This section follows a search for the biaxial strain in the (001) plane that gives Pt2Si (I4/mmm) an in-plane stress of 0.873 GPa, within 0.100 GPa, the in-plane stress being calculated with PET-OMat-S in UPET 0.3.1. The search is confined to the settings -3, -1.5, +1.5 and +3 %, since these are the only ones at which a run can be made.

The first run, at -1.5 %, gives -4.931 GPa.

It is known that more stretching needs more tensile stress. With the current value too low, this fixes the side on which the search must continue, and the run with +3 % returned 0.941 GPa.

The result falls within the tolerance of the target, and the search is complete after two runs.